The question addressed here is what pressure gives Si3N4 (P6_3/m) a band gap of 4.05 eV, within 0.01 eV. It is answered by a sequence of WC calculations in SIESTA 5.4.2. Calculations are available only at the following settings: 0, 2, 4 and 8 GPa.

The search begins at 0 GPa, where the result is 4.02 eV. At the extreme setting used first, the value was too low. This leaves only the settings on one side to be tried. The run at 4 GPa gives 4.08 eV. From the last two runs, a linear estimate puts the target at about 2.0 GPa. Of the settings available, 2 GPa lies closest, and there the result is 4.05 eV. This value meets the target of 4.05 eV within the tolerance, which concludes the search.

The runs described above are listed below in the order in which they were carried out.

<table>
<tr><th>pressure (GPa)</th><th>band gap (eV)</th></tr>
<tr><td>0</td><td>4.02</td></tr>
<tr><td>4</td><td>4.08</td></tr>
<tr><td>2</td><td>4.05</td></tr>
</table>